### A crystal among crystals that contain nitrogen with the target maximum zone-centre phonon frequency without LO shift

Here is how I searched 10 crystals that contain nitrogen for a maximum zone-centre phonon frequency without LO shift of 695.8 cm⁻¹, to within 20.0 cm⁻¹. Each candidate was calculated separately with PET-OMAD-S in UPET.

These are the candidates, each with its known mean atomic mass:

| candidate | structure | mean atomic mass (u) |
|---|---|---|
| B2PN | R3m | 17 |
| ZrTa2N3 | P-3m1 | 83 |
| TiSnN2 | R-3m | 49 |
| InNi3N | Pm-3m | 61 |
| AlGaInN3 | Cm | 42 |
| Al2In3BN6 | P3m1 | 41 |
| HfTi4CN4 | R3m | 44 |
| TaAgN2 | R-3m | 79 |
| InB2PN2 | P3m1 | 33 |
| MgZr2IN3 | P4/mmm | 54 |

The choice was guided by earlier results on crystals that contain nitrogen: those with a higher mean atomic mass mostly have a lower maximum zone-centre phonon frequency without LO shift.

1. The first candidate was TiSnN2. Its maximum zone-centre phonon frequency without LO shift is 504.2 cm⁻¹.
2. That was too low. I tried InB2PN2 next, with a mean atomic mass of 33 u, which is lower, and found 963.8 cm⁻¹.
3. Joining the last two results with a straight line, I expected the target at a mean atomic mass of roughly 42 u. So I took AlGaInN3 (42 u) and got 729.7 cm⁻¹.
4. Following a straight line through the last two results, the target lies at a mean atomic mass of about 43 u. The nearest crystal left is HfTi4CN4 (44 u), and its result was 670.1 cm⁻¹.

After four runs, I have to stop the search without a match. Going by the results so far and the rule I used to pick candidates, the crystal we want should have a mean atomic mass between 42 u and 44 u, but none of the candidates I haven't tried yet falls in that range. The closest I got was HfTi4CN4's, at 670.1 cm⁻¹.